# Cd4PTe2Br (Pmm2): finding the strain along [100] under uniaxial stress that gives the wanted minimum direct gap

We want the minimum direct gap of Cd4PTe2Br (Pmm2) to be 0.943 eV, give or take 0.004 eV. The setting we change is the strain along [100] under uniaxial stress. Each run is an HSE03 calculation in VASP. The crystal structures were relaxed beforehand with a different method, PBE. Keep the available settings in mind. They are 0, +0.8, +1.6 and +2.4 %, and nothing in between.

At 0 %, the first run gives 0.882 eV.

Since the first setting was at the end of the list and gave a value that is too low, the remaining settings all lie on one side. We take +0.8 %. The result is 0.913 eV.

Draw a straight line through the last two results. It hits the target near +1.57 %. We run at +1.6 %, the closest setting we have, and get 0.941 eV.

This is close enough to the target of 0.943 eV, and we stop after three runs.